It was to be found at which thickness of a film with (110) faces the work function of TiAl2Ag (P4/mmm) comes to 4.33 eV, within 0.01 eV. For this, calculations were run with PBEsol in the unnamed code. No runs can be made at settings other than 4.1, 6.1, 8.1 and 10.2 Å.

At 6.1 Å, the first run gave 4.28 eV. Too low a value was obtained, and one run does not show which way to go. A second run at 10.2 Å gave 4.36 eV. The results at 6.1 Å and 10.2 Å lie on either side of the target. A run at 8.1 Å, in between, gave 4.34 eV. The target of 4.33 eV is met within the tolerance, so no further runs were needed.

The runs referred to above are summarised in the following table, in the order in which they were performed.

<table>
<tr><th>thickness (Å)</th><th>work function (eV)</th></tr>
<tr><td>6.1</td><td>4.28</td></tr>
<tr><td>10.2</td><td>4.36</td></tr>
<tr><td>8.1</td><td>4.34</td></tr>
</table>